### Searching films that contain silver for a target surface energy

The question is which of 10 films that contain silver has a surface energy of 1.231 J/m², within 0.020 J/m². We calculate the surface energy one candidate at a time with EAM in LAMMPS 22 Jul 2025.

Earlier calculations give the following mean nearest-neighbour distance for each candidate.

```
candidate	crystal structure	film	mean nearest-neighbour distance (Å)
AlAg(11-20)	R-3m	7.3 Å	2.7739
Co2Ag(110)	I4/mmm	3.8 Å	2.4778
TaCo2Ag(110)	Heusler	8.5 Å	2.5743
CuAg(001)	P4/nmm	7.2 Å	2.5971
Ag3Au(111)	Cu3Au type	4.8 Å	2.7588
Ti3Ag(111)	Cu3Au type	9.5 Å	2.8809
Ag3Pd(11-20)	P-6m2	8.4 Å	2.7428
Al2CuAg2(001)	C2/m	4.6 Å	2.7163
AlCuAg(11-20)	P3m1	4.2 Å	2.6099
AgAu4(001)	Immm	7.4 Å	2.7441
```

Earlier work on films that contain silver gives a useful rule of thumb: larger mean nearest-neighbour distance, mostly lower surface energy. That is what steers the next pick.

1. For the first candidate, Ti3Ag(111), the surface energy is 1.194 J/m².
2. Too low. Next is AlAg(11-20), whose mean nearest-neighbour distance is smaller at 2.7739 Å, and it gives 1.127 J/m².
3. The result for AlAg(11-20) goes the opposite way from what the rule of thumb suggests. Clearly more than mean nearest-neighbour distance is at play here. We keep going. Since the value is too low, we try Al2CuAg2(001), which has a smaller mean nearest-neighbour distance of 2.7163 Å. Result: 1.245 J/m².

So this is the one, and the search ends here.